# Searching crystals of space group P-6m2 for a given maximum zone-centre phonon frequency without LO shift

The question is which of 11 crystals of space group P-6m2 has a maximum zone-centre phonon frequency without LO shift of 141.9 cm⁻¹, within 10.0 cm⁻¹. I calculated the maximum zone-centre phonon frequency without LO shift one candidate at a time with PET-OMat-S in UPET 0.3.1.

For each candidate, the bulk modulus is known from earlier calculations and is shown below.

| candidate | bulk modulus (GPa) |
|---|---|
| LaZnAg | 49.58 |
| InCu2Ag3 | 85.58 |
| Y5GaN6 | 126.60 |
| ScZrInC | 88.29 |
| MgMn6Ga3As3 | 120.27 |
| Cr2WN3 | 223.97 |
| TiCo6W | 218.71 |
| Al9CdFeMo | 58.05 |
| Zr4AlInC2 | 113.25 |
| Mn3GaFe3Bi | 63.89 |
| Zr4ZnAlC2 | 107.68 |

Among crystals of space group P-6m2, a higher bulk modulus has mostly gone with a higher maximum zone-centre phonon frequency without LO shift in earlier results. I relied on that when picking candidates.

I started with Cr2WN3, which gives 540.4 cm⁻¹. With the value too high, the next candidate is ScZrInC, with a lower bulk modulus (88.29 GPa). It yields 493.7 cm⁻¹. This is too high, so a crystal with a lower bulk modulus is next: LaZnAg, with 49.58 GPa. It gives 146.1 cm⁻¹. This crystal is the one I was searching for.